The minimum direct gap of BaTiO3 (P4mm) as a function of biaxial strain in the (001) plane

We look for the biaxial strain in the (001) plane at which the minimum direct gap of BaTiO3 (P4mm) reaches 3.883 eV, within 0.020 eV, using G0W0@PBEsol in VASP 6.6.1. Before these calculations, the crystal structures were relaxed with PBEsol. The available settings are -1.5, -0.75, 0, +0.75 and +1.5 %, and runs are limited to these.

First, at 0 %: 3.750 eV.
The value is below the target. With only one point, the direction is unclear, so we try −0.75 % and get 3.873 eV.
That is close enough to the target of 3.883 eV, and the search stops here.